At what share of Al replaced by Pb does the lattice parameter a of Al4As3P (Pmm2) reach 4.031 Å, within 0.003 Å? Calculations with MACE-MPA-0 in MACE answer this. Runs are possible only at 0, 6.25, 12.5 and 25 %.

A first calculation at 6.25 % gives 4.013 Å.

The value is too low, and one point gives no direction. A second run at 12.5 % gives 4.031 Å. This meets the target, 4.031 Å, within the tolerance. The search took two runs.